Calculations with PET-OMat-S in UPET were run on 14 crystals with the antifluorite structure, one at a time, to find one whose Young's modulus reached 28.1 GPa within 7.0 GPa. The volume per atom of each candidate was already known from earlier calculations:

```
candidate  volume per atom (Å³)
Li2S                     15.411
Ru2P                     14.184
Ga2Au                    19.829
Cu2C                     10.249
Cd2Pt                    22.519
Mg2Si                    21.501
In2Cu                    21.539
Co2P                     11.414
Ca2Ge                    31.234
Mg2Ge                    21.956
Ir2P                     14.559
Rb2S                     40.097
Ga2Pt                    18.185
Al2Ru                    16.782
```

For crystals with the antifluorite structure, earlier results showed volume per atom and Young's modulus moving in opposite directions: where the volume per atom was larger, the Young's modulus was mostly lower. The candidates were chosen accordingly.

The first crystal calculated was Li2S, with a result of 77.3 GPa. Since the value was too high, the next candidate needed a larger volume per atom. Ga2Au, at 19.829 Å³, was run and gave 51.1 GPa. From a straight line through the last two points, the target lay at a volume per atom of about 23.707 Å³. Cd2Pt, at 22.519 Å³, was the closest match left, and it gave 32.5 GPa. Its result lay within the tolerance, so this was the crystal looked for. The search ended after three runs.